A target mean nearest-neighbour distance for Ga2AsP (P-4m2): search over the biaxial strain in the (001) plane

The task is set for Ga2AsP (P-4m2). At which biaxial strain in the (001) plane does its mean nearest-neighbour distance come to 2.3739 Å, within 0.0020 Å? Calculations with PBEsol in ABINIT are used to answer this. Calculations can be carried out at -4.5, -3, -1.5 and 0 %, and at no other settings.

The starting point is 0 %. There, 2.3888 Å is found.

The present value is too high. The side to search is set by a known relation: stretching a crystal usually moves its atoms apart. Accordingly -1.5 % is used. It yields 2.3751 Å. The result is close enough to 2.3739 Å, and the search is complete.